Crystals of four elements with a prescribed transverse speed of sound

Problem: which of 12 crystals of four elements has a transverse speed of sound of 3.823 km/s, within 0.080 km/s? The transverse speed of sound is calculated with MACE-MPA-0 in MACE, one candidate at a time.

The following table lists the mean atomic mass of the candidates, which is known beforehand.

\begin{tabular}{lr}
\hline
candidate & mean atomic mass (u) \\
\hline
NiCuPdSn (Pmn2\_1) & 86.8 \\
MgInAgSe3 (Cm) & 80.7 \\
LaMgNO (P4/mmm) & 48.3 \\
Ti3Co3Si2Ge (P-62m) & 49.9 \\
Al4CdCuO8 (F-43m) & 29.4 \\
Zn2CdHg3Te6 (Cm) & 134.2 \\
Zr2SnPb3O9 (Cm) & 71.1 \\
ScNiAu2O4 (P-3m1) & 70.2 \\
LaScAl2O6 (P-3m1) & 33.4 \\
MgHf2ZnO6 (R3) & 54.3 \\
AlGa2In2N5 (R-3m) & 46.6 \\
SrCaPt6O8 (Pm-3) & 89.1 \\
\hline
\end{tabular}

For crystals of four elements, earlier results indicate that the transverse speed of sound is mostly lower where the mean atomic mass is higher. The choice of candidates follows this trend. The search begins with SrCaPt6O8, which gives 2.256 km/s. To raise the result, LaScAl2O6 is taken next, with a lower mean atomic mass of 33.4 u. It gives 3.706 km/s. The last result is too low, so the next candidate has a lower mean atomic mass: Al4CdCuO8, with 29.4 u. It gives 3.781 km/s. This crystal meets the target 3.823 km/s within the tolerance, so it is the one sought. The search ends after three runs.